Finding a given bulk modulus among crystals that contain silver

Which of 12 crystals that contain silver has a bulk modulus of 85 GPa within 3 GPa? Candidates calculated in turn with PET-OMat-S using UPET 0.3.1. Earlier calculations give the following formation energy for the candidates.

```
candidate            formation energy (eV/atom)
Ca3Ag3SbAs2 (P-62m)                       -0.75
TiAl4Ag2Mo (P4/mmm)                       -0.01
CuAgHgGeS4 (Ama2)                         -0.17
Li2AgAu (Heusler)                         -0.41
Tl2CuAgSn4P8 (C2)                          0.01
CoAgSn (I4/mmm)                            0.20
AlCu2Ag (P-3m1)                           -0.02
Ni2Cu3AgSn2 (Pmm2)                         0.01
TiCuAg2 (P3m1)                             0.07
LiAl2AgTe4 (I-4)                          -0.55
Mn2NiAgSb2 (R3m)                           0.02
Lu2AgGe2 (P4/mbm)                         -0.66
```

Among crystals that contain silver, those with a higher formation energy have mostly had a higher bulk modulus in earlier results, so the search uses formation energy as a guide. Run 1, Tl2CuAgSn4P8: bulk modulus 57 GPa. Below target, so higher formation energy next: CoAgSn, formation energy 0.20 eV/atom, gives 101 GPa. Estimate by straight line: formation energy ≈ 0.13 eV/atom. Next TiCuAg2 (0.07 eV/atom): 100 GPa. Too high, so the search moves to a lower formation energy. Mn2NiAgSb2, with 0.02 eV/atom, gives 84 GPa. This is the crystal sought. Search closed.